The aim here is to find the biaxial strain in the (10-10) plane at which HfTiC (R3m) has a Fermi velocity of 3.17 ×10⁵ m/s, within 0.01 ×10⁵ m/s. The Fermi velocity was calculated with PBEsol in GPAW. The setting can take only the values 0, +0.5, +1 and +1.5 %, and no other values were available for the calculations.

At +1.5 %, the first calculation yields 3.13 ×10⁵ m/s.
Because the first run was made at an extreme setting and its value came out too low, the search can move in one direction only. With +0.5 %, the result is 3.21 ×10⁵ m/s.
The linear estimate based on the last two runs is about +1.00 %. At +1 %, the nearest setting available, the result is 3.17 ×10⁵ m/s.
This is within the tolerance of the target, and the search ends here.